Finding the biaxial strain in the (0001) plane at which ScAlGa2O6 (R3) reaches a chosen band gap

This part asks at which biaxial strain in the (0001) plane the band gap of ScAlGa2O6 (R3) comes to 4.40 eV, with a tolerance of 0.02 eV. To answer this, calculations were run with PBEsol in VASP 6.6.1. It should be kept in mind that runs are possible only at -3, -2, -1 and 0 %.

At 0 %, the first calculation gives 4.09 eV. Since the first result was too low and it came from the setting at the very end of the range, the search had to move in the only direction left. This led to -1 %, which gave 4.25 eV. A linear estimate from the last two runs gives about -1.9 %. The next run is therefore made at -2 %, the nearest available setting, and gives 4.39 eV. The target of 4.40 eV is reached at -2 %, where the value is 4.39 eV. This needed three runs.